The task is to find the biaxial strain in the (001) plane at which the volume per atom of Zr3HfO8 (I-42m) reaches 11.92 Å³, within 0.02 Å³. This is answered by calculations with PBE in Quantum ESPRESSO. Only the settings 0, +0.75, +1.5 and +2.25 % are available for the runs.

The search begins at +1.5 %, where the result is 11.77 Å³. The current value is too low. It is known that stretching a crystal usually gives it more volume, so the search continues with +2.25 %, which yields 11.92 Å³. The target is thus met within the tolerance, and the search concludes after two runs.